Using r2SCAN in VASP 6.6.1, we seek the biaxial strain in the (0001) plane for which the effective electron mass of Zr2Hf2Se5S3 (P3m1) comes to 0.597 mₑ, allowing a tolerance of 0.007 mₑ. The crystal structures used here had been relaxed beforehand with a different method, PBE+D3(BJ). Because the runs could be performed only at 0, +1, +2 and +3 %, the search for the wanted value is restricted to these settings.

We begin at 0 %, which yields 0.463 mₑ. With the first run at a limit of the range and its value too low, the search could move in one direction only. It turned next to +1 %, and the result was 0.514 mₑ. The straight line through the two latest points crosses the target at about +2.6 %, and the nearest available setting, +3 %, yields 0.598 mₑ. This meets the target of 0.597 mₑ within the tolerance, and the search stops.